This section concerns the biaxial strain in the (001) plane needed for the density of Ga5InAs3P3 (Cm) to reach 4.964 g/cm³, within a tolerance of 0.007 g/cm³. I ran PBEsol calculations in VASP at successive settings. Calculations can be carried out only at the following settings: -2.25, -1.5, -0.75 and 0 %.

The initial calculation at 0 % resulted in 4.870 g/cm³. Given that stretching a crystal usually lowers its density, and that the value so far was too low, the appropriate next setting was −0.75 %. At this setting I found 4.917 g/cm³.

A straight line through the last two runs reaches the target at about −1.50 %. The nearest available setting is −1.5 %, which gave 4.964 g/cm³. With this value inside the tolerance, I stopped the search after three runs in total.